Calculations with PBEsol in VASP 6.6.1 were run to find the biaxial strain in the (010) plane that brings the density of Sc3In5N8 (Cmm2) to 5.68 g/cm³, within 0.01 g/cm³. Only the following settings are available for the runs: -1.5, -0.75, 0, +0.75 and +1.5 %.

A first run at +0.75 % results in 5.63 g/cm³.

Because stretching a crystal usually lowers its density, a value that is too low calls for a move toward 0 %. The run there gives 5.68 g/cm³. The target of 5.68 g/cm³ is met within the tolerance, and no further runs are needed.